# Which pressure gives NiPt (P4/mmm) the lattice parameter a we want?

At which pressure does the lattice parameter a of NiPt (P4/mmm) reach 2.6360 Å, within 0.0020 Å? I answer this with MEAM calculations in LAMMPS. Runs are available at 0, 4, 8 and 16 GPa and at no other setting.

Starting at 0 GPa, I obtain 2.6762 Å. The current result is too high. I use the fact that pressure usually shortens the lattice parameters to choose the side, and run 4 GPa. The result is 2.6645 Å. I fit a straight line to the last two runs and read off about 13.7 GPa. The run at 16 GPa, the nearest available setting, gives 2.6351 Å. Close enough: the search finishes here, after three runs in total.